### Finding the biaxial strain in the (0001) plane that gives ScInN2 (R-3m) the wanted minimum optical phonon frequency

Task: find the biaxial strain in the (0001) plane at which the minimum optical phonon frequency of ScInN2 (R-3m) reaches 86 cm⁻¹, within 1 cm⁻¹. Each trial is a MACE-MPA-0 calculation in MACE. You may choose from -2, -1, 0, +1 and +2 %, and no other settings are possible.

A first calculation at +2 % yields 83 cm⁻¹.

Since the starting setting was an extreme one and its result came out too low, the search can only move in one direction. Trying +1 % gives 86 cm⁻¹.

With this, the result is within the tolerance and we stop after two runs.